**Crystal selection by minimum direct gap among crystals that contain bismuth**

The question is which of 11 crystals that contain bismuth has a minimum direct gap equal to 1.2 eV to within 0.1 eV. Candidates are calculated one after another with PBE, using Quantum ESPRESSO.

The volume per atom of each candidate, known from earlier calculations, is listed below.

| candidate | structure | volume per atom (Å³) |
|---|---|---|
| YBiTeO2 | I4mm | 20.115 |
| VBi2SbO8 | I-4 | 13.660 |
| GaBiO3 | R-3c | 12.043 |
| Ca3BiN | Pm-3m | 23.658 |
| KSrTiBiO6 | F-43m | 13.567 |
| ScGaBi2O6 | R3 | 13.330 |
| LaSc2BiO6 | P3m1 | 14.015 |
| LiTi2BiO6 | P4/mmm | 11.752 |
| SrCuBiSe3 | Cmcm | 25.771 |
| NaBiS2 | R-3m | 24.546 |
| NbPb2BiO6 | Pmm2 | 17.720 |

Selection rule, valid for crystals that contain bismuth: a larger volume per atom mostly indicates a smaller minimum direct gap, according to earlier results.

1. Starting with ScGaBi2O6, the calculation yields a minimum direct gap of 3.2 eV.
2. To lower the result, SrCuBiSe3 is chosen, whose volume per atom is larger (25.771 Å³). Its value is 1.2 eV.

This crystal meets the criterion, which concludes the search.